For TiSi2 (Fddd), the strain along [100] under uniaxial stress is sought at which the uniaxial stress comes to -1.93 GPa, within 0.40 GPa. Each run is a calculation with PBE in GPAW 26.7.0. The set of settings at which calculations were possible is limited to -1.5, -0.75, +0.75 and +1.5 %.

The first calculation, at +1.5 %, gives 4.07 GPa. At this stage the result is too high. It is known that more stretching needs more tensile stress, and the search therefore moves to -0.75 %. This setting gives -2.18 GPa.

The target is thus reached within the tolerance, and the search ends here. Interpolating between the calculated points, a value of exactly -1.93 GPa would correspond to roughly -0.660 %.